The biaxial strain in the (0001) plane is varied until the density of GaAlAs2 (P3m1) lies within 0.01 g/cm³ of 4.65 g/cm³. The density is obtained with PBE+D3(BJ) in VASP. Only the settings -2.4, -1.6, -0.8 and 0 % are available for calculation.

Run 1 is at 0 % and gives 4.48 g/cm³.

The last result was too low. The relevant physical fact is that stretching a crystal usually lowers its density. Accordingly, −0.8 % was chosen next. This run gave 4.54 g/cm³.

A linear estimate gives about −2.27 %. The nearest setting that can be used is −2.4 %. It gives 4.65 g/cm³.

This result matches the target of 4.65 g/cm³ within the tolerance. The search ends here, after three runs.

Every run described above appears in the table below, listed in the order it was made.

| strain (%) | density (g/cm³) |
|---|---|
| 0 | 4.48 |
| −0.8 | 4.54 |
| −2.4 | 4.65 |